## Screening crystals of space group I-4m2 by effective hole mass

Which of 9 crystals of space group I-4m2 has an effective hole mass of 0.456 mₑ, within 0.010 mₑ? We calculate the effective hole mass for one candidate at a time, with optB88-vdW in SIESTA.

We already know the band gap of every candidate from earlier calculations. Here they are.

<table>
<tr><th>candidate</th><th>band gap (eV)</th></tr>
<tr><td>Ga2InN3</td><td>0.54</td></tr>
<tr><td>ZrHfSiGeO8</td><td>4.46</td></tr>
<tr><td>AlGa2N3</td><td>2.32</td></tr>
<tr><td>Zn5SeS4</td><td>1.81</td></tr>
<tr><td>MgZn2Se2S</td><td>1.97</td></tr>
<tr><td>Zn2CdSe2S</td><td>1.09</td></tr>
<tr><td>Cd3Se2S</td><td>0.64</td></tr>
<tr><td>Al3BiSb2</td><td>0.62</td></tr>
<tr><td>Al3Sb2As</td><td>0.96</td></tr>
</table>

We draw on earlier results for crystals of space group I-4m2. In these, a larger band gap mostly means a larger effective hole mass. That steers the choice.

We start with Al3BiSb2. The result is 0.097 mₑ.

Too low. Al3Sb2As has a larger band gap, 0.96 eV. Its result is 0.171 mₑ.

The last two results give a linear estimate: a band gap of about 2.27 eV. We take AlGa2N3, at 2.32 eV, as the nearest remaining candidate. It gives 0.460 mₑ.

This is within the tolerance of the target, and the search stops after three runs.